Screening crystals that contain magnesium by effective hole mass

Which of 14 crystals that contain magnesium has an effective hole mass of 0.183 mₑ, within 0.030 mₑ? We calculate the effective hole mass for one candidate at a time, using MS2 in VASP 6.6.1. The table below lists the band gap of each candidate. These values come from earlier calculations.

| candidate | band gap (eV) |
|---|---|
| MgHgSe2 (P6_3mc) | 0.505 |
| Mg2CdHgSeS3 (Amm2) | 1.491 |
| Mg2GeO4 (spinel) | 3.449 |
| CaMg2N2 (P-3m1) | 2.410 |
| MgMnTeSe (Pmm2) | 1.918 |
| SrMg2N2 (P-3m1) | 2.112 |
| MgZnO2 (P4/mmm) | 1.664 |
| Mg4HfTiS8 (P222_1) | 1.419 |
| MgPbSe2 (P6_3mc) | 1.356 |
| MgHgTeSe (Pmm2) | 0.716 |
| Mg3CdSeS3 (Amm2) | 2.441 |
| MgWN2 (P6_3/mmc) | 1.204 |
| MgCdTeSe (Pmm2) | 1.557 |
| MgCdHg2SeS3 (Pm) | 0.564 |

The choice was guided by earlier results for crystals that contain magnesium. In that group, those with a larger band gap mostly have a larger effective hole mass.

1. Our first candidate is CaMg2N2, with a calculated effective hole mass of 0.482 mₑ.
2. This is too high. So we pick a crystal with a smaller band gap: MgPbSe2, with 1.356 eV. It gives 0.560 mₑ.
3. MgPbSe2 did not behave as expected. Its result is further from the target. This shows that band gap is not the only factor. We keep searching. Since the result is too high, we look for a smaller band gap. MgCdHg2SeS3 has 0.564 eV. Its result is 0.220 mₑ.
4. That value is too high. We move to a smaller band gap and take MgHgSe2, whose band gap is 0.505 eV. The result is 0.171 mₑ.

The target is met by MgHgSe2, at 0.171 mₑ. In total we made four runs.